Find the uniaxial strain along y at which TiC (rock salt) has a pressure of 11 GPa, within 1 GPa. The runs use PBE in the unnamed code. The search is restricted to -5.97, -3.76, -0.51 and +1.39 %, since no other settings can be run.

At -5.97 %, the first run gives 20 GPa. So far the result is too high, and stretching a crystal lowers the pressure in it. This points to -0.51 %, which gives 1 GPa.

By a straight line through the last two runs, the target lies at about -3.4 %. Running -3.76 %, the closest available, yields 11 GPa. This is within the tolerance, and the search stops here, after three runs.

The runs are listed below in the order in which they were made.

\begin{tabular}{lr}
\hline
strain (\%) & pressure (GPa) \\
\hline
-5.97 & 20 \\
-0.51 & 1 \\
-3.76 & 11 \\
\hline
\end{tabular}